The aim is the strain along [010] under uniaxial stress at which the density of SiO2 (C2/c) comes to 2.343 g/cm³, within 0.008 g/cm³. The runs use PBEsol in VASP. No setting other than -4.5, -3, -1.5 and 0 % can be run.

Starting at 0 %, the value is 2.185 g/cm³. The current value is too low, and stretching a crystal usually lowers its density. This points to -1.5 % as the next setting. It gives 2.239 g/cm³. The linear estimate from the last two runs is about -4.4 %. The closest setting available is -4.5 %, which gives 2.345 g/cm³. The result lies close enough to 2.343 g/cm³, within the tolerance, and the search is complete.